Goal: an elastic constant C11 of 67.26 GPa, to within 10.00 GPa. The candidates are 16 crystals of three elements. PET-OMat-S calculations in UPET 0.3.1 are run for one at a time. The mean nearest-neighbour distance of every candidate is known from earlier calculations. Here they are.

\begin{tabular}{lrr}
\hline
candidate & structure & mean nearest-neighbour distance (Å) \\
\hline
CuPbP2 & I-42d & 2.37 \\
Ni3Ag3Sn2 & R3m & 2.65 \\
Sc2CN & R-3m & 2.29 \\
Ti3SiC4 & P-43m & 1.97 \\
TbNiSb & half-Heusler & 2.76 \\
LaInAs & I4\_1md & 2.94 \\
FeCo8Se8 & Fm-3m & 2.29 \\
InCo3O6 & R3 & 1.93 \\
Nb2W2C3 & I4/mmm & 2.15 \\
Co2MoGe & Heusler & 2.55 \\
InCuAu2 & P4/mmm & 2.88 \\
GaFe3N & Pm-3m & 2.01 \\
GaInSb2 & P4/mmm & 2.99 \\
Ru3MoSi4 & P-6m2 & 2.48 \\
Zr2Hf3N5 & I4/mmm & 2.25 \\
Zn2AlCu3 & P4/mmm & 2.56 \\
\hline
\end{tabular}

We can use a trend here. Earlier results for crystals of three elements show that the elastic constant C11 is mostly lower where the mean nearest-neighbour distance is larger. This points to the next candidate.

Candidate one is Sc2CN. Its calculated elastic constant C11 is 265.95 GPa. Above target, so the search turns to a larger mean nearest-neighbour distance. TbNiSb has 2.76 Å and gives 198.54 GPa. That is too high. So a crystal with a larger mean nearest-neighbour distance comes next: GaInSb2, whose mean nearest-neighbour distance is 2.99 Å. It gives 63.74 GPa. The result matches 67.26 GPa within the tolerance. The search among the crystals stops here.